To find where the density of VPbS2 (P6_3/mmc) comes to 6.55 g/cm³, within 0.02 g/cm³, we vary the biaxial strain in the (11-20) plane and calculate each setting with rev-vdW-DF2 in CP2K 2026.2. Only the settings -3, -2, -1 and 0 % are available for calculation.

We start at 0 % and obtain 6.51 g/cm³. The value so far is too low. Since stretching a crystal usually lowers its density, the next run moves to -1 %, which gives 6.61 g/cm³. No setting meets the target. The neighbours -1 % and 0 % bracket 6.55 g/cm³, but both miss it by more than the tolerance allows. Of the two, 0 % comes closest with 6.51 g/cm³, and a straight line between them crosses the target near -0.4 %.